We seek, among 11 crystals that contain zinc, a crystal whose density equals 8.230 g/cm³ to within 0.100 g/cm³, calculating the density of each candidate in turn with GPAW 26.7.0 using PBEsol.

The table below gives the mean atomic mass of each candidate, which is known beforehand.

| candidate | mean atomic mass (u) |
|---|---|
| Zn5TeSeS3 (C222) | 63 |
| Zn4Si2GeSnN8 (P1) | 39 |
| Zn2CrGe2 (Imm2) | 66 |
| ZnCu (P4/mmm) | 64 |
| Zn7Mo (Fm-3m) | 69 |
| Zn2Hg4Te3Se3 (Pm) | 129 |
| Zn6TeS5 (P31m) | 57 |
| Zn3HgTe2Se2 (Pmm2) | 101 |
| ZnCuH3 (cubic perovskite) | 26 |
| Zn3PtTeSe3 (P4/mmm) | 94 |
| Sc4ZnPb (P-6m2) | 75 |

The choice of candidates was guided by earlier results for crystals that contain zinc, in which a higher mean atomic mass is mostly accompanied by a higher density.

1. The first calculation, for Zn4Si2GeSnN8, returns 5.712 g/cm³.
2. The value lies below the target, which points to a candidate whose mean atomic mass is higher. For Zn3PtTeSe3, with 94 u, the result is 8.236 g/cm³.

The calculation for Zn3PtTeSe3 gives 8.236 g/cm³, which meets the target, so two runs suffice.